Which strain along [110] under uniaxial stress brings the volume per atom of LaCuSO (P4/nmm) to 16.38 Å³, give or take 0.02 Å³? The answer comes from PBEsol calculations in VASP. At present, the runs are limited to -3, -1.5, 0, +1.5 and +3 %.

A first calculation at 0 % yields 16.23 Å³. The value so far is too low. Since stretching a crystal usually gives it more volume, the next run uses +1.5 %, which gives 16.31 Å³.

By a linear estimate from the last two runs, the target lies at about +2.8 %. Running at +3 %, the nearest available setting, gives 16.39 Å³. This is within the tolerance, so the search ends here.